For CdS (wurtzite), we vary the biaxial strain in the (0001) plane until the volume per atom matches 24.5 Å³ within 0.1 Å³. All runs use Stillinger-Weber in LAMMPS 22 Jul 2025. The available settings are limited to -0.8, 0, +0.8 and +1.6 %.

The search begins at 0 %, which gives 24.8 Å³. So far the result is too high. From physics, stretching a crystal usually gives it more volume. This points to -0.8 %, and the run gives 24.5 Å³. This value is within the tolerance, which ends the search.